The question was which of 11 crystals of space group C2/m had a bulk modulus of 39 GPa, within 5 GPa. The bulk modulus was calculated for one candidate at a time with PBE in the unnamed code. The table below lists the volume per atom of the candidates, as obtained in earlier calculations.

| candidate | volume per atom (Å³) |
|---|---|
| Na2MnFeF6 | 12.63 |
| InAu7O4 | 19.27 |
| ZnWO3 | 11.67 |
| GaAlSb2 | 23.87 |
| KZr2BiO6 | 18.72 |
| CaBe2AsP | 16.87 |
| Sr4NbAlO8 | 13.97 |
| Na3LiH8Cl4O4 | 13.82 |
| Zr2PtSnS8 | 23.26 |
| Ti5Nb2N7 | 9.94 |
| Ga2O3 | 10.97 |

For crystals of space group C2/m, a larger volume per atom had mostly coincided with a lower bulk modulus in earlier results, so candidates were selected with this in mind. For the first candidate, ZnWO3, the calculation gave a bulk modulus of 156 GPa. Since the result was too high, the next candidate was chosen with a larger volume per atom. This was InAu7O4 (19.27 Å³), which gave 66 GPa. The value exceeded the target, and Zr2PtSnS8, whose volume per atom of 23.26 Å³ was larger, was calculated next. It gave 36 GPa. With this result the crystal being looked for had been found, after three runs.